At which biaxial strain in the (100) plane does the strain normal to the plane of NiPt2IrSi4 (Pm) come to 3.20 %, within 0.30 %? Calculations with LDA in Quantum ESPRESSO 7.5 are used to answer this. No runs can be made at settings other than -3, -1.5, +1.5 and +3 %.

A first run at +1.5 % yields -1.10 %. So far the result is too low. It is known that a crystal that is stretched in a plane usually gets thinner across it. This points to -3 % as the next setting, and it gives 3.07 %. This is within the tolerance, and the search ends here.